### Searching among films that contain titanium for a chosen density of states near the Fermi level

Suppose we need a crystal with a density of states near the Fermi level of 0.845 states/eV per atom, within 0.030 states/eV per atom, and we have 9 films that contain titanium to choose from. The density of states near the Fermi level is calculated with PBE in Quantum ESPRESSO, one candidate at a time.

We can draw on earlier calculations here, since they give the mean nearest-neighbour distance of every candidate. The table that follows summarizes them.

```
candidate         crystal structure                     film  mean nearest-neighbour distance (Å)
ZrTiN2(010)                    Pmmn                    8.9 Å                                2.127
TiTa(010)                      Cmmm                    9.3 Å                                2.735
TiSi2(100)                     Fddd                    6.0 Å                                2.492
ZrTiNb2N4(010)                 C2/m                    4.7 Å                                2.058
TiNiSi(100)                    Pnma                    6.2 Å                                2.358
Ti2NbN3(001)                 I4/mmm                   19.4 Å                                2.102
Ti5Al3Co2(110)                    –  10 Å, Co at the surface                                2.614
Hf2Ti2CN3(11-20)               R-3m                    4.7 Å                                2.129
ZrTi3N4(11-20)                 R-3m                    4.6 Å                                2.089
```

To choose among the candidates, we rely on earlier results for films that contain titanium. In those, a larger mean nearest-neighbour distance has mostly been accompanied by a higher density of states near the Fermi level.

1. A first calculation for Ti2NbN3(001) gives 0.448 states/eV per atom.
2. To bring the value up toward the target, we pick a crystal with a larger mean nearest-neighbour distance, namely TiNiSi(100) with 2.358 Å. It yields 0.831 states/eV per atom.

The calculation for TiNiSi(100) gives 0.831 states/eV per atom, which meets the target of 0.845 states/eV per atom. The search took two runs.